### Finding the pressure that gives MgZrF6 (Fm-3m) a chosen band gap

Using HSE06@PBE in GPAW, we look for the pressure at which MgZrF6 (Fm-3m) has a band gap of 9.45 eV, give or take 0.03 eV. We did not relax the structures with the same method: that step was done with PBE. Calculations are available only at the following settings: 0, 5, 10 and 20 GPa.

We start at 20 GPa and obtain 10.14 eV.

The first run used the setting at one end of the available range, and its result was too high. That leaves only the settings on one side, so the workflow moves on to 5 GPa, which gives 9.68 eV.

A linear estimate based on the last two runs points to about -2.5 GPa. At 0 GPa, the closest setting available, we obtain 9.47 eV.

This meets the target within the tolerance, and the search is complete after three runs.